Control of the lattice parameter a of Sn5Te2SeS2 (I4mm) by pressure

At which pressure does the lattice parameter a of Sn5Te2SeS2 (I4mm) reach 4.271 Å, within 0.007 Å? We answer this with PBE calculations in VASP. The accessible settings are restricted to 0, 1.5, 3, 4.5 and 6 GPa.

A first calculation at 0 GPa yields 4.334 Å. The value is too high. Since pressure usually shortens the lattice parameters, the next setting is 1.5 GPa, which gives 4.293 Å. From a straight line through the last two points, the target lies near 2.3 GPa. The run at 3 GPa, closest to it, yields 4.257 Å. No setting meets the target of 4.271 Å. It lies between the results for the neighbours 1.5 GPa and 3 GPa, both outside tolerance. 3 GPa comes closest, at 4.257 Å, and a straight line between the two gives about 2.4 GPa.